At which pressure does the lattice parameter a of LiFeF4 (I4_1/amd) come to 6.22 Å, within 0.01 Å? I used PBE calculations in Quantum ESPRESSO to find out. The answer has to come from runs at 0, 2.5, 5 and 7.5 GPa, as I cannot run at any other setting.

At 0 GPa, the first run gives 6.38 Å. So far the value is too high. Since pressure usually shortens the lattice parameters, I moved to 2.5 GPa, which gives 6.31 Å. Taking the last two runs and joining them by a straight line gives about 5.7 GPa for the target. Running 5 GPa, the closest available, gives 6.26 Å. A straight line through the two latest runs points to about 7.0 GPa. The nearest available setting is 7.5 GPa, where I obtained 6.22 Å. This is within the tolerance, so I ended the search here.